For KF (rock salt), the biaxial strain in the (001) plane is sought at which its minimum direct gap comes to 6.25 eV, within 0.01 eV, by means of PBE calculations performed with FLEUR. Before these calculations were carried out, the crystal structures had been relaxed with a different method, r2SCAN. Calculations are available only at 0, +0.8, +1.6 and +2.4 %, so the answer can be given only in terms of these settings.

Starting at +2.4 %, the first run returns 6.02 eV. With the first run at one end of the range producing a value that was too low, only settings lying on one side were left to examine. Of these, +1.6 % came next, and the result was 6.10 eV.

From a straight line through the last two results, the target should be reached at about +0.10 %, and the run at the nearest available setting, 0 %, yields 6.26 eV. No further calculation is required, as this result already lies within the tolerance.